**Crystals that contain cadmium: selection by effective electron mass**

For 13 crystals that contain cadmium, the question is which one reaches an effective electron mass of 0.14 mₑ within 0.01 mₑ. One candidate after another is calculated with r2SCAN, using GPAW. Known from earlier calculations, the minimum direct gap of the candidates is as follows.

| candidate | structure | minimum direct gap (eV) |
|---|---|---|
| ZnCd2SeS2 | Imm2 | 1.6 |
| MgCd7Se8 | P3m1 | 1.2 |
| CsCdF3 | cubic perovskite | 5.4 |
| Al2CdSe4 | I-4 | 2.7 |
| ZnCd2HgSe4 | P3m1 | 0.6 |
| K4CdAsP | R3m | 1.2 |
| Mg2CdSe2S | Imm2 | 2.6 |
| MgZn2CdO4 | Pm | 1.2 |
| Mg2Cd3Hg3Se8 | P222 | 0.9 |
| ZnCd7Se8 | P3m1 | 1.1 |
| ZnCd2HgS4 | P3m1 | 1.1 |
| CdZnS2 | Ima2 | 1.9 |
| CsCdBr3 | cubic perovskite | 1.8 |

For crystals that contain cadmium, earlier results indicate that the effective electron mass is mostly larger where the minimum direct gap is larger. This trend guides the choice.

The search starts with Mg2CdSe2S, whose effective electron mass is found to be 0.21 mₑ. Too high a result leads to ZnCd2SeS2, a candidate with a smaller minimum direct gap (1.6 eV). The calculation gives 0.14 mₑ. With this value inside the tolerance, the search is complete after two runs.